The net spin moment per atom of Ni (fcc) was to be brought to 1.59 μB, within 0.06 μB, by choice of the share of Ni replaced by Fe. The runs used PBE in SIESTA. Before these calculations, the structures had been relaxed with PBEsol. Only the settings 0, 25, 50 and 75 % were available for the runs.

The search began at 75 %, which gave 1.78 μB. With the first run already at the end of the available settings and its result too high, only one side was left to search. The run at 25 % followed and gave 1.20 μB. A straight line through the last two runs reached the target at about 59 %. The nearest setting available, 50 %, gave 1.62 μB. That met the target of 1.59 μB within the tolerance, so the search stopped.

Each run described above appears below, in the order in which it was made.

```
share replaced (%)  net moment per atom (μB)
75                                      1.78
25                                      1.20
50                                      1.62
```